Identification of a crystal with a given effective hole mass among crystals that contain boron

The search concerned 12 crystals that contain boron. An effective hole mass of 0.47 mₑ, with a tolerance of 0.07 mₑ, was to be found, and the candidates were calculated one at a time at the r2SCAN level with VASP 6.6.1.

Values of minimum direct gap from earlier calculations are collected below for all candidates.

\begin{tabular}{lrr}
\hline
candidate & structure & minimum direct gap (eV) \\
\hline
GaB4N5 & R3m & 3.4 \\
Ga2BAsP2 & I-4m2 & 0.7 \\
B6Sb & R-3m & 2.6 \\
AlB2Sb3 & Imm2 & 0.8 \\
Sc2BN3 & P3m1 & 2.4 \\
SrGaBO4 & Pnma & 4.4 \\
AlBAs2 & P-4m2 & 1.0 \\
GaB2SbP2 & P3m1 & 0.6 \\
AlB2As2P & P3m1 & 1.9 \\
InBN2 & P3m1 & 1.2 \\
BAs & zinc blende & 3.4 \\
B5As2P3 & R3m & 2.9 \\
\hline
\end{tabular}

For crystals that contain boron, it was found earlier that the effective hole mass is mostly larger where the minimum direct gap is larger. This trend is used in selecting candidates.

The calculations began with AlB2As2P, whose effective hole mass came out as 0.30 mₑ.

Since the last result was too low, a candidate with a larger minimum direct gap was taken. For B6Sb (2.6 eV), 0.49 mₑ was obtained.

This crystal is therefore the one that was sought, and the search is ended.